We want the biaxial strain in the (0001) plane that brings the band gap of AlN (wurtzite) to 4.73 eV, allowing 0.02 eV either way. Calculations with LDA in GPAW settle this. The settings we can compute are limited to -2.25, -1.5, -0.75 and 0 %.

We start at -2.25 %, which gives 4.76 eV. A first run at the outermost setting gave a value that was too high. The only way to go from there is toward the other end, so we tried -1.5 % next and got 4.72 eV.

This is close enough to the target of 4.73 eV, and the search ends after two runs. An interpolation between the runs suggests that exactly 4.73 eV corresponds to about -1.688 %.